Which of the 11 crystals of space group F-43m that contain oxygen has a minimum direct gap of 4.176 eV? A result within 0.080 eV is accepted, and the minimum direct gap is obtained for each candidate separately from LDA calculations in GPAW.

The volume per atom of each candidate is known from earlier calculations and is listed in the table below.

```
candidate,volume per atom (Å³)
BaSrHfTiO6,12.8
ZrSiO4,22.8
TiSiO4,20.3
CaLaTiAlO6,10.7
K2GaBO4,13.5
SrHfTiPbO6,12.6
SnSiO4,21.9
SiGeO4,18.9
BeMoO4,19.0
HfSiO4,22.8
LaTiAlGeO6,10.7
```

The selection is guided by earlier results for crystals of space group F-43m that contain oxygen, in which a larger volume per atom mostly accompanies a larger minimum direct gap.

The first candidate chosen is LaTiAlGeO6. Its minimum direct gap is calculated as 2.672 eV. Since the result falls short of the target, the next candidate should have a larger volume per atom. SiGeO4 is chosen (18.9 Å³), and 4.148 eV is obtained. This crystal meets the target within the tolerance, and no further candidates are examined after two runs.